### Selecting from crystals of space group P4/nmm that contain mercury on the basis of lattice parameter c

To find which of 8 crystals of space group P4/nmm that contain mercury reaches a lattice parameter c of 8.13 Å within 0.09 Å, calculations with PET-OMat-S in UPET are made candidate by candidate.

The following table gives the known mean atomic mass of each candidate.

```
candidate  mean atomic mass (u)
NaGdInHg                 123.91
NaSrInHg                 106.50
TiHg                     124.23
NaEuInHg                 122.59
NaScInHg                  95.84
KNaInHg                   94.37
NaHgSb                   115.11
ScHgC2                    67.39
```

Among crystals of space group P4/nmm that contain mercury, a higher mean atomic mass has mostly gone with a smaller lattice parameter c in earlier results, and this guides the search.

First comes KNaInHg, with a lattice parameter c of 9.97 Å. Since the result is too high, the next candidate has a higher mean atomic mass. This is TiHg, at 124.23 u, and it gives 6.39 Å. Taking a straight line through the last two results, a mean atomic mass of about 109.72 u should meet the target. This makes NaSrInHg, at 106.50 u, the next choice, and it gives 8.18 Å. Since this is within the tolerance of the target value, this crystal is the one that was looked for, found after three runs.